Using PBEsol in VASP, we calculate the mean nearest-neighbour distance of AlGa2N3 (P3m1) at several values of the pressure until it reaches 1.912 Å, within 0.002 Å. Here the available settings are 0, 3, 6, 9 and 12 GPa, and results exist for no others.

We begin at 0 GPa and obtain 1.920 Å.

We know that pressure usually brings the atoms closer together. With the value so far too high, this tells us to continue with 3 GPa, and that run yields 1.911 Å.

Since this lies within the tolerance of the target value, we stop here, having made two runs in total.